Here is the search for a minimum direct gap of 3.404 eV, within 0.300 eV, among 10 crystals of two elements. The minimum direct gap was calculated for one candidate at a time, with revPBE+D3(BJ) in PySCF 2.15.1. The crystal structures themselves come from an earlier relaxation with PBEsol. We already have the mean atomic mass for all of them, as listed here.

| candidate | mean atomic mass (u) |
|---|---|
| TeSe5 (P1) | 87.1 |
| BP (zinc blende) | 20.9 |
| CdTe (zinc blende) | 120.0 |
| AlAs (zinc blende) | 51.0 |
| CdP4 (P2_1/c) | 47.3 |
| BN (wurtzite) | 12.4 |
| SiO2 (P3_221) | 20.0 |
| ZnS (zinc blende) | 48.7 |
| AlN (wurtzite) | 20.5 |
| GaN (wurtzite) | 41.9 |

For crystals of two elements, previous results suggest that where the mean atomic mass is higher, the minimum direct gap is mostly smaller. I let that guide the search. The first candidate was SiO2, with a minimum direct gap of 7.185 eV. With the result too high, I turned to ZnS, which has a higher mean atomic mass (48.7 u), and obtained 2.298 eV. A straight line through the last two results puts the target at a mean atomic mass of about 42.2 u. Of those left, GaN comes nearest with 41.9 u, and it gave 1.974 eV. With GaN the search went backwards, despite the rule of thumb, so the mean atomic mass evidently isn't everything. With the result too low, I turned to BP, which has a lower mean atomic mass (20.9 u), and obtained 3.460 eV. This crystal fits the target, so no further candidates needed checking.